For VMoN2 (P6_3/mmc), the biaxial strain in the (0001) plane is sought at which the density equals 7.667 g/cm³ to within 0.020 g/cm³. The runs are done with PBE in VASP. The available settings are limited to -1.6, -0.8, 0, +0.8 and +1.6 %.

The run at -1.6 % comes first and gives 7.974 g/cm³. It is known that stretching a crystal usually lowers its density. The value so far being too high, -0.8 % was chosen next and gave 7.872 g/cm³. A linear estimate points to roughly +0.81 %, so the next run is at the nearest setting, +0.8 %. It gives 7.675 g/cm³. This meets the target of 7.667 g/cm³ within the tolerance, and the search stops after three runs.